Problem: determine the strain along [0001] under uniaxial stress that gives Zr2Mo2SiC3 (P6_3mc) a density of 7.122 g/cm³ ± 0.004 g/cm³. Method: r2SCAN, as run in the unnamed code. Calculations are available only at the following settings: -3, -2, -1 and 0 %.

A first calculation at 0 % gives 7.068 g/cm³. Result so far: too low. Physical basis for the next step: stretching a crystal usually lowers its density. Next setting: -2 %, giving 7.124 g/cm³. The target is reached within the tolerance after two runs, and the search ends here.